For C (diamond), I look for the biaxial strain in the (001) plane that brings the basal-plane lattice thermal conductivity at 300 K to 2626.60 W/(m K), with a tolerance of 30.00 W/(m K). Each run is a PBEsol calculation in VASP. The settings at which I am able to carry out runs are -1.6, -0.8, +0.8 and +1.6 %.

I begin at -0.8 %, which gives 2492.87 W/(m K).

Since the result lies below the target and one run says nothing about the direction, I add a run at +1.6 %, which gives 2040.33 W/(m K).

If I draw a straight line through the last two results, it meets the target near -1.51 %. I run the closest available setting, -1.6 %, and obtain 2645.94 W/(m K).

This is within the tolerance, so the search ends here.